Films with (10-11) faces screened for a given minimum direct gap

Which of 10 films with (10-11) faces has a minimum direct gap of 3.544 eV, within 0.100 eV? Candidates were calculated one at a time with PBE in the unnamed code.

Values of the mean nearest-neighbour distance from earlier calculations are given below for all candidates.

| candidate | crystal structure | film | mean nearest-neighbour distance (Å) |
|---|---|---|---|
| Ca2Zn3SnSb4(10-11) | – | 14 Å, Sn at the surface | 2.838 |
| Na2Nb2SeO5(10-11) | – | 9 Å, Se at the surface | 2.043 |
| TiO2(10-11) | P3_121 | 3.9 Å | 1.878 |
| NaNbO3(10-11) | R-3 | 17.9 Å | 1.980 |
| LiNbO3(10-11) | – | 9 Å, O at the surface | 1.889 |
| Ca2MgZn3Sb4(10-11) | – | 14 Å, Mg at the surface | 2.805 |
| Al2O3(10-11) | R-3c | 4.0 Å | 1.734 |
| Na2Nb2SO5(10-11) | – | 9 Å, S at the surface | 2.026 |
| CaZn2Sb2(10-11) | P-3m1 | 3.5 Å | 2.785 |
| Ca2Zn3CdSb4(10-11) | – | 14 Å, Cd at the surface | 2.789 |

Among films with (10-11) faces, earlier results had shown that the minimum direct gap was mostly smaller where the mean nearest-neighbour distance was larger. The candidates were picked with this in mind. The search began with Ca2Zn3SnSb4(10-11), which gave 0.416 eV. Being too low, the result pointed to a smaller mean nearest-neighbour distance. TiO2(10-11) (1.878 Å) was calculated next and gave 2.640 eV. The value was below the target. A smaller mean nearest-neighbour distance was needed, and Al2O3(10-11), at 1.734 Å, gave 3.582 eV. The crystal sought had been found, after three runs.